A search among films that contain tungsten for a wanted value of surface energy

Among 12 films that contain tungsten, I looked for one with a surface energy of 1.87 J/m² (within 0.10 J/m²), calculating candidates one by one with PET-MAD-S 1.6 in UPET 0.3.1.

For each candidate, the mean nearest-neighbour distance from earlier calculations is as follows.

```
candidate,crystal structure,film,mean nearest-neighbour distance (Å)
W2SiC(11-20),P-6m2,7.4 Å,2.2252
W2MoSi5Ge(010),Cm,4.6 Å,2.5309
Nb3W(110),Fm-3m,9.2 Å,2.7309
TiWO5(100),Pmn2_1,9.4 Å,1.7827
Ti2TaWN2(110),P4mm,6.5 Å,2.0557
TiWO4(010),Cmmm,6.9 Å,1.9280
ZnWO4(001),P2/c,10.0 Å,1.8244
W2Mo(100),Cmmm,9.0 Å,2.6637
TiW2(100),Fmmm,4.7 Å,2.6471
NbWSi4(100),C2/m,12.1 Å,2.5588
PtW(110),P4/mmm,11.6 Å,2.6501
W2MoSi3Ge3(010),Cm,9.3 Å,2.5565
```

As a guide, earlier results for films that contain tungsten suggest that a larger mean nearest-neighbour distance usually goes with a higher surface energy, and candidates are chosen on that basis.

The first candidate is TiW2(100), with a calculated surface energy of 3.52 J/m².

That is too high, so the next candidate should have a smaller mean nearest-neighbour distance: Ti2TaWN2(110), at 2.0557 Å. It gave 1.86 J/m².

The result agrees with 1.87 J/m², which identifies this crystal as the one sought.